The aim is to identify, among 13 crystals that contain gallium, one with a shear modulus of 130.7 GPa within 5.0 GPa, and to this end the candidates are calculated one at a time with r2SCAN in the unnamed code.

The table below gives the volume per atom of the candidates, taken from earlier calculations.

```
candidate     structure  volume per atom (Å³)
Ti2GaNi2P           R3m                  14.3
GaAgSe2           I-42d                  24.9
Mg2Be9Ga          P-62m                  11.2
Sc3Ga2InN6           Cm                  10.9
AlGaIn2O6         P-6m2                  11.2
GaIn3P4              Pm                  24.3
Sc3AlGaInN6          Cm                  10.8
Ga6SbAs2P3           C2                  22.4
Ga4Cu2P2Se3S         C2                  20.7
Sc3GaN4            R-3m                  10.9
GaIn3N4            P3m1                  14.5
LiGa2          fluorite                  17.1
Cs2LiGaH4F2        C2/m                  16.4
```

Previous results for crystals that contain gallium suggest an opposing trend: where the volume per atom is larger, the shear modulus is mostly lower, and the search draws on this.

Starting with GaIn3P4, the calculation gives a shear modulus of 37.9 GPa. This falls short of the target, and the search therefore turns to a crystal with a smaller volume per atom, namely Ti2GaNi2P (14.3 Å³). Its result is 89.6 GPa. The result is too low, so a candidate with a smaller volume per atom is needed, and Sc3AlGaInN6, at 10.8 Å³, gives 130.9 GPa. This crystal is therefore the one that was sought, and the search ends here.